# Selection of a crystal with a target volume per atom from crystals that contain tellurium

This section describes a search among 11 crystals that contain tellurium for a volume per atom of 20.0 Å³, with a tolerance of 0.6 Å³. Calculations are performed with PBE in the unnamed code, one candidate at a time.

Known values of the mean atomic mass for the candidates are collected in the table below.

```
candidate         mean atomic mass (u)
SnTe (CsCl type)                 123.2
Bi2TeO4 (I4/mmm)                  87.1
TiSn2Te3 (P-6m2)                 111.3
Si3Te (P6/mmm)                    53.0
WTe (Fd-3m)                      155.7
Ti2TeS (P-6m2)                    63.8
Bi2Te5 (P-62m)                   150.9
BiTe (P6_3/mmc)                  168.3
ZnBe2Te5 (P-4m2)                  90.2
Nb2Te5 (P-3m1)                   117.7
ZnOsTe (P4/nmm)                  127.7
```

Among crystals that contain tellurium, earlier results show that the volume per atom is mostly larger where the mean atomic mass is higher. The candidates are chosen with this in mind.

The first candidate is SnTe, for which a volume per atom of 28.9 Å³ is obtained. This result is above the target, so a crystal with a lower mean atomic mass is taken next: ZnBe2Te5, whose mean atomic mass is 90.2 u. It gives 28.2 Å³. A lower mean atomic mass is sought in the next candidate because the last result lies above the target. This leads to Si3Te, with 53.0 u, which gives 20.0 Å³. This is within the tolerance around the target of 20.0 Å³, so this crystal is the one sought. The search is ended after three runs.